For AgCl (rock salt), the share of Ag replaced by K is varied until the longitudinal speed of sound comes within 0.1 km/s of 4.0 km/s, with each setting calculated in Quantum ESPRESSO 7.5 at the PBEsol level. No setting other than 0, 25, 75 and 100 % can be used in a run.

Starting at 25 %, the first result is 3.5 km/s. This value is below the target. Since the direction of the required change cannot be inferred from a single run, a second run is made at 0 %, which gives 3.4 km/s. The last step went in the wrong direction, so the next run is made on the other side, at 75 %. It gives 3.7 km/s. The last step went in the right direction but not far enough, so the next run is made further on, at 100 %. It gives 4.0 km/s. The target is thereby met within the tolerance, so no further runs are made.

A complete record of the runs is given in the following table, ordered as they were performed.

| share replaced (%) | longitudinal speed of sound (km/s) |
|---|---|
| 25 | 3.5 |
| 0 | 3.4 |
| 75 | 3.7 |
| 100 | 4.0 |